Which of 13 crystals that contain bismuth has a bulk modulus of 138.72 GPa, to within 4.00 GPa? To answer this, candidates are calculated one after another with PET-OMat-S, using UPET 0.3.1.

Earlier calculations give the following values of the mean nearest-neighbour distance for the candidates.

```
candidate           mean nearest-neighbour distance (Å)
Ca6SnBiN2 (Fm-3m)                                 2.657
ScFe2BiO6 (R3)                                    2.044
Al2BiAs (P3m1)                                    2.570
NaBiPI (R3m)                                      2.957
K3TaBi2O9 (P4/mmm)                                2.239
RbBiP2Se6 (P2_1)                                  2.405
In2Ni2Bi (P3m1)                                   2.682
Ta2FeBiO8 (Cm)                                    2.007
Bi2TeSe (R-3m)                                    3.113
Eu2MnCrBi4 (Imm2)                                 3.121
Ga4Bi2AsP (Cm)                                    2.517
In2Ni6BiSb (Pmm2)                                 2.527
In5BiSb4 (Cm)                                     2.880
```

Within crystals that contain bismuth, earlier results suggest that the bulk modulus is mostly lower where the mean nearest-neighbour distance is larger. The candidates are chosen with this in mind. The first candidate is Ca6SnBiN2, whose bulk modulus comes out as 55.48 GPa. As the value is too low, the search moved to a smaller mean nearest-neighbour distance, taking Ta2FeBiO8 (2.007 Å). The outcome was 165.05 GPa. A linear estimate from the last two results suggests a mean nearest-neighbour distance of roughly 2.163 Å. The closest remaining candidate is K3TaBi2O9, with 2.239 Å, whose calculation yielded 101.36 GPa. Joining the last two results by a straight line gives a mean nearest-neighbour distance of about 2.103 Å for the target. Among those left, ScFe2BiO6 (2.044 Å) is nearest, and its result was 137.34 GPa. The result matches the target of 138.72 GPa, so this is the crystal that was looked for.